# Picking one of the crystals of four elements by its minimum direct gap

We look for a crystal with a minimum direct gap of 1.36 eV, within 0.08 eV. There are 11 crystals of four elements to choose from. Each candidate is calculated on its own, with PBEsol in GPAW 26.7.0.

Earlier calculations provide one more number per candidate, the mean nearest-neighbour distance. See the table.

\begin{tabular}{lrr}
\hline
candidate & structure & mean nearest-neighbour distance (Å) \\
\hline
Cs2AgBiBr6 & Fm-3m & 3.01 \\
HfZn2PbO6 & R3 & 2.02 \\
BaCdAsF & P4/nmm & 2.70 \\
InTl2BiF6 & Fm-3m & 2.49 \\
Sr2HfSnN4 & C2/m & 2.33 \\
LaInTeS & R3m & 3.03 \\
Mg4ZrSnO8 & F-43m & 2.00 \\
K2CuSbCl6 & Fm-3m & 2.69 \\
BaSc2TiO6 & Imm2 & 1.98 \\
CdPb2SeS2 & P-3m1 & 2.86 \\
HfAl2SnO6 & R3 & 1.97 \\
\hline
\end{tabular}

Which candidate comes next? For crystals of four elements, earlier results help. A larger mean nearest-neighbour distance there mostly means a smaller minimum direct gap.

For HfAl2SnO6, the first candidate, the minimum direct gap is 2.91 eV. The value is above the target. So the next crystal should have a larger mean nearest-neighbour distance. CdPb2SeS2 has 2.86 Å, and it gives 0.62 eV. The linear estimate for the mean nearest-neighbour distance is about 2.57 Å. No crystal left matches it exactly. InTl2BiF6 comes closest with 2.49 Å and gives 1.32 eV. This value is close enough to 1.36 eV. We have found our crystal.